We look for the biaxial strain in the (001) plane at which ZrHfGe2O8 (I-4m2) has a minimum direct gap of 4.345 eV (to within 0.005 eV), using PBE in SIESTA 5.4.2. The crystal structures were relaxed beforehand with PBEsol. Runs can be performed at -4.5, -3, -1.5 and 0 %, but not at any intermediate setting.

We start at -1.5 %, which gives 4.284 eV. This is too low, and one run does not show which way to go, so we try -4.5 %, which gives 4.345 eV. This is within the tolerance, so the search ends here after two runs.